Which of 11 crystals that contain molybdenum has a Fermi velocity of 8.1 ×10⁵ m/s, within 0.1 ×10⁵ m/s? To answer this, candidates are calculated one after another using LDA in VASP. Note on method: the structures were relaxed with PBEsol ahead of, and independently of, the calculations reported here. The mean atomic mass is already known for every candidate and is listed below.

| candidate | mean atomic mass (u) |
|---|---|
| TaWMo (I4mm) | 153.58 |
| WMo2 (Fmmm) | 125.25 |
| RuMo (WC type) | 98.51 |
| CuMo (P4/mmm) | 79.75 |
| WMo2 (I4/mmm) | 125.25 |
| TaMoC2 (R-3m) | 75.23 |
| ReMo2 (Fmmm) | 126.04 |
| TaMo (Cmmm) | 138.45 |
| MoN (WC type) | 54.98 |
| NbMo2 (Fmmm) | 94.94 |
| MoGeSnC (Pmm2) | 74.83 |

The choice is guided by earlier results for crystals that contain molybdenum, in which a higher mean atomic mass usually accompanies a higher Fermi velocity. The first candidate is MoN, whose Fermi velocity comes out at 6.4 ×10⁵ m/s. This is too low, so a crystal with a higher mean atomic mass comes next: RuMo, whose mean atomic mass is 98.51 u. It gives 5.2 ×10⁵ m/s. RuMo does not follow the expected trend: its result is further from the target. The mean atomic mass alone is therefore not a reliable guide, and the search carries on. Since the result is below the target, TaWMo is chosen next for its higher mean atomic mass of 153.58 u. Its result is 8.2 ×10⁵ m/s. This crystal is therefore the one being looked for.